Using the unnamed code with LDA, we calculate the mean nearest-neighbour distance of 16 crystals of space group P-4m2, one at a time, looking for a value of 2.059 Å within 0.020 Å. Each candidate is listed below together with its mean atomic mass, which is known in advance.

| candidate | mean atomic mass (u) |
|---|---|
| MgZnS2 | 38 |
| Ga2AsP | 61 |
| Ti2Pt2SiGe | 98 |
| Fe2Co3Ni3 | 58 |
| MgZnO2 | 30 |
| ZrHf3O8 | 63 |
| TiTlCuN2 | 69 |
| Cr2SeO | 50 |
| Si3Sn | 51 |
| Hf3TiO8 | 59 |
| CaHfNi2C2 | 60 |
| ZrTiO4 | 34 |
| ZrTiSe4 | 76 |
| MgZnSe2 | 62 |
| La2Mn3AuSi4 | 75 |
| ZnCdTe2 | 108 |

In earlier results for crystals of space group P-4m2, crystals with a higher mean atomic mass have usually had a larger mean nearest-neighbour distance. The search makes use of this trend. Our first candidate, CaHfNi2C2, gives 1.982 Å. Too low. A higher mean atomic mass should help, so ZrHf3O8 is next, with a mean atomic mass of 63 u. It gives 2.056 Å. That matches the target of 2.059 Å within the tolerance, and the search is complete after two runs.